**Finding the share of Ti replaced by Nb that gives TiSi (Cmmm) a target lattice parameter b**

The search looks for the share of Ti replaced by Nb that brings the lattice parameter b of TiSi (Cmmm) to 4.288 Å within 0.008 Å, using PBEsol calculations in VASP. The available settings are 0, 6.25, 12.5 and 25 %. Runs at other settings are not possible.

The search starts at 6.25 % with a result of 4.172 Å. To find the direction from a result that is too low, a second run is made at 12.5 %, giving 4.199 Å.

Since the last step fell short, the next run goes on to 25 % and gives 4.283 Å. This is within the tolerance, so the search ends.